The aim is to find the pressure at which HfNb2N3 (P-3m1) attains a lattice parameter a of 3.0994 Å (tolerance 0.0010 Å). Calculations with PET-OMAD-S in UPET are used to answer this. Results can be obtained at 0, 2.5, 5 and 7.5 GPa. Intermediate or additional settings are not available.

The first run, at 0 GPa, gives 3.1196 Å. At this stage the result is too high. It is known that pressure usually shortens the lattice parameters. The search therefore moves to 2.5 GPa, where the value is 3.1113 Å. The straight line through the previous two results meets the target at about 6.1 GPa. Taking the nearest available setting, 5 GPa, the value obtained is 3.1039 Å. On a linear estimate from the last two runs, about 6.5 GPa is required. The run at 7.5 GPa, closest to this, gives 3.0967 Å. Although the target of 3.0994 Å lies between the results for the neighbouring settings 5 GPa and 7.5 GPa, neither is within the tolerance. The closest result belongs to 7.5 GPa, namely 3.0967 Å. By linear interpolation, the target would be reached at approximately 6.6 GPa.

Table of all runs, listed in the order of execution:

```json
[
  {"pressure (GPa)": 0, "a (Å)": 3.1196},
  {"pressure (GPa)": 2.5, "a (Å)": 3.1113},
  {"pressure (GPa)": 5, "a (Å)": 3.1039},
  {"pressure (GPa)": 7.5, "a (Å)": 3.0967}
]
```